The question for HfTi7N8 (P2/m) is which biaxial strain in the (100) plane puts its density at 6.822 g/cm³, allowing 0.007 g/cm³ either way. We find out with PBEsol calculations in VASP 6.6.1. Calculations were possible only at -1.5, -1, -0.5 and 0 %.

Our first run is at -1 %, and it comes out at 6.868 g/cm³.

The value so far is too high. Since stretching a crystal usually lowers its density, the next setting should lie on the side that corrects this, so we try -0.5 %, which gives 6.821 g/cm³. With this result inside the tolerance, we can stop the search.